We want to find the share of N replaced by P at which ZnCN2 (I-42d) has a band gap of 1.5 eV, give or take 0.1 eV. To get there, we run PBEsol in GPAW. The runs are limited to 0, 12.5, 50 and 100 %, with nothing in between.

The first run, at 12.5 %, gives 2.6 eV. That's too high, and from one run we can't tell which way to go, so we try 0 %. It gives 3.5 eV.

We moved away from the target there, so next we go to 100 %, on the opposite side, which gives 0.7 eV. The linear estimate from the last two runs puts the target at about 71 %. At 50 %, the nearest option, we get 1.5 eV. That's within the tolerance of the target, so we can stop here.